Using PET-OMAD-S in UPET, we search for the pressure at which the transverse speed of sound of InAg3 (Cu3Au type) equals 1.495 km/s to within 0.010 km/s. The only settings at which we can run the calculation are 0, 2.5, 5 and 7.5 GPa.

We begin at 0 GPa, where the calculation yields 1.431 km/s. The first run was made at one end of the range of settings, and its value came out too low. Only settings on one side of it are left to try, so we turn next to 2.5 GPa, which gives 1.497 km/s. The result therefore lies close enough to the target of 1.495 km/s, and we stop after two runs. Between the runs, interpolation puts the point of exactly 1.495 km/s near 2.42 GPa.